Using r2SCAN in VASP, candidates from 8 crystals that contain cadmium are calculated one after another to find a formation energy of −1.2348 eV/atom, within 0.0300 eV/atom.

Each candidate's mean nearest-neighbour distance, known from earlier calculations, appears in the following table.

```json
[
  {"candidate": "ZnCd2SeS2", "structure": "I-4m2", "mean nearest-neighbour distance (Å)": 2.47},
  {"candidate": "MgCd4HgSe6", "structure": "Cm", "mean nearest-neighbour distance (Å)": 2.63},
  {"candidate": "Sc2CdO4", "structure": "I-4", "mean nearest-neighbour distance (Å)": 2.02},
  {"candidate": "KCdP", "structure": "P4/nmm", "mean nearest-neighbour distance (Å)": 2.94},
  {"candidate": "MnCdSe2", "structure": "R3m", "mean nearest-neighbour distance (Å)": 2.58},
  {"candidate": "HgCdTe2", "structure": "P-4m2", "mean nearest-neighbour distance (Å)": 2.84},
  {"candidate": "MgZnCdS3", "structure": "P3m1", "mean nearest-neighbour distance (Å)": 2.41},
  {"candidate": "Be4CdSe2S3", "structure": "R3m", "mean nearest-neighbour distance (Å)": 2.19}
]
```

The choice draws on earlier results for crystals that contain cadmium: those with a larger mean nearest-neighbour distance mostly show a higher formation energy. The first candidate is HgCdTe2, with a formation energy of −0.3744 eV/atom. The value lies above the target, so the search turns to a smaller mean nearest-neighbour distance and takes ZnCd2SeS2, at 2.47 Å. This gives −0.8129 eV/atom. From a linear estimate through the last two results, the target lies near a mean nearest-neighbour distance of 2.11 Å. The closest remaining candidate is Be4CdSe2S3, at 2.19 Å, which gives −0.9397 eV/atom. With the result too high, Sc2CdO4 is chosen for its smaller mean nearest-neighbour distance of 2.02 Å. It yields −2.8224 eV/atom. After four runs, the screen ends without a match. Going by the results so far and the rule that guided the search, the wanted crystal should have a mean nearest-neighbour distance between 2.02 Å and 2.19 Å, yet none of the untried candidates falls in that range. The closest result was that of Be4CdSe2S3, with −0.9397 eV/atom.